At which biaxial strain in its plane does the effective hole mass of GeSnTe2 (single layer) reach 0.152 mₑ, within 0.008 mₑ? We answer this with LDA calculations in VASP 6.6.1. Runs are only possible at the settings 0, +1, +2 and +4 %.

At 0 %, the calculation gives 0.081 mₑ.
+2 % is tried next and gives 0.149 mₑ. It was the only direction left, because the first run used an extreme setting and its value was too low.
With this result inside the tolerance, the search is complete.